The question addressed here is which of 8 crystals that contain tin has a mean nearest-neighbour distance of 3.01 Å, within 0.03 Å. The mean nearest-neighbour distance is calculated for one candidate at a time with PBE in VASP 6.6.1. Each candidate's mean atomic mass has been determined previously and is shown below.

```
candidate          mean atomic mass (u)
Si2Ge3SnN8 (P1)                   36.06
LiHgSnSb2 (P-4m2)                113.95
SnPb3Te4 (Pm-3m)                 156.34
Hf3SnO8 (P4/mmm)                  65.18
Ge2Sn5C3 (R3m)                    77.48
SnTe2 (Fd-3m)                    124.64
HfSnPb2O6 (P4mm)                  80.76
Ge2SnS3 (I4/mmm)                  60.02
```

Prior results for crystals that contain tin suggest that the mean nearest-neighbour distance is mostly larger where the mean atomic mass is higher, and the search makes use of this relation.

The search begins with Hf3SnO8, for which the calculation gives 2.20 Å. This result is too low, so a crystal with a higher mean atomic mass is taken next: SnTe2, whose mean atomic mass is 124.64 u. It gives 3.00 Å. This crystal thus satisfies the condition of the search, which ends here.